The task is to find the biaxial strain in the (100) plane giving IrWO4 (Cmmm) a volume per atom of 10.98 Å³, to within 0.02 Å³. Runs are done with PBEsol in VASP 6.6.1. Only the settings -1, -0.5, 0, +0.5 and +1 % are available for runs.

The first run, at −1 %, gives 10.83 Å³. The value so far is too low. Since stretching a crystal usually gives it more volume, the next run used −0.5 %, which gave 10.91 Å³. The last two runs, joined by a straight line, point to about −0.06 %. The nearest setting available is 0 %, which gives 10.99 Å³. The target, 10.98 Å³, is met within tolerance. Search complete.